# Setting the maximum zone-centre phonon frequency without LO shift of SnSiO4 (Cmmm) through the choice of pressure

Task: find the pressure at which SnSiO4 (Cmmm) has a maximum zone-centre phonon frequency without LO shift of 841 cm⁻¹ ± 2 cm⁻¹, using PBE in SIESTA. Calculations are limited to the settings 0, 2, 4 and 8 GPa.

The run at 0 GPa comes first and returns 799 cm⁻¹. Since the first run, at an extreme setting, came out too low, the search can only move in one direction. 2 GPa is next and yields 810 cm⁻¹.

A straight line through the last two results points to roughly 7.6 GPa. We take 8 GPa, the nearest setting available, and get 842 cm⁻¹. That meets the target 841 cm⁻¹ within the tolerance. Search complete after three runs.